# Biaxial strain in the (111) plane as a route to a target maximum zone-centre phonon frequency without LO shift in NbRh3 (Cu3Au type)

The question is at which biaxial strain in the (111) plane the maximum zone-centre phonon frequency without LO shift of NbRh3 (Cu3Au type) reaches 218 cm⁻¹, within 3 cm⁻¹. Calculations with r2SCAN in the unnamed plane-wave code answer it. Calculations are available only at -3, -2, -1 and 0 %, so the answer must be chosen from these settings.

At -1 %, the starting point, the result is 236 cm⁻¹.

This is too high, and one run does not show which way to go, so a second run follows at 0 %. It gives 218 cm⁻¹.

This meets the target of 218 cm⁻¹ within the tolerance, and no further runs are needed.